## Determination of the share of Si replaced by Al required for a target lattice parameter a in SiC (rock salt)

For SiC (rock salt), the share of Si replaced by Al required to bring the lattice parameter a to 4.0356 Å, within 0.0004 Å, was established by a series of PET-MAD-S 1.6 calculations with UPET 0.3.1. Only the settings 0, 3.7, 6.25 and 12.5 % could be sampled in the calculations.

The search was started at 0 %, where 4.0341 Å was found.

The first run was performed at an end of the range of settings and fell short of the target. The remaining candidates therefore lay on one side only, and the calculation was repeated with 6.25 %, giving 4.0368 Å.

A straight line through the last two runs reaches the target at about 3.5 %. The nearest available setting, 3.7 %, gave 4.0355 Å.

Agreement within the tolerance was thereby reached after three runs, and the search was ended.